# Finding the biaxial strain in the (0001) plane that gives Si3Ge (P3m1) its target minimum direct gap

This memo tracks a search: for Si3Ge (P3m1), what biaxial strain in the (0001) plane brings the minimum direct gap to 1.90 eV within 0.04 eV? Each run uses PBE0@PBE in GPAW. We did not relax the structures in this step. That had already been done with PBE. For this study, runs are limited to -1.2, 0, +1.2 and +2.4 %, with nothing in between.

At 0 %, the first result is 1.78 eV.

Too low so far. One run is not enough to know which way to go, so a second one at -1.2 % follows, giving 1.98 eV.

The search ends without a match. -1.2 % and 0 % are neighbouring settings whose results bracket 1.90 eV, yet both miss the tolerance. Best available: -1.2 %, with 1.98 eV. Interpolating linearly between them gives about -0.7 %.